This part records a search among 13 crystals of the Cu3Au type for a Young's modulus of 261 GPa, within 10 GPa. Each candidate was calculated on its own with MACE-MPA-0 in MACE.

Earlier calculations give the volume per atom for all candidates. I list them below.

| candidate | volume per atom (Å³) |
|---|---|
| InIr3 | 15.79 |
| TaIr3 | 15.12 |
| NbPt3 | 15.98 |
| SrCa3 | 45.44 |
| VPt3 | 15.11 |
| TaPt3 | 15.86 |
| Li3Cd | 18.40 |
| TaCu3 | 13.95 |
| NbNi3 | 12.62 |
| Co3Rh | 11.98 |
| ZrNi3 | 13.32 |
| Ni3Pd | 12.13 |
| Cd3Pd | 19.30 |

Among crystals of the Cu3Au type, the earlier calculations mostly pair a larger volume per atom with a lower Young's modulus. I applied this rule only to crystals of the Cu3Au type when choosing the next candidate.

First I calculated Cd3Pd and got 63 GPa.

The result was below the target, so the next run was Co3Rh, with its smaller volume per atom of 11.98 Å³. It gave 268 GPa.

With this result within the tolerance, the search is over after two runs, and this is the crystal I was after.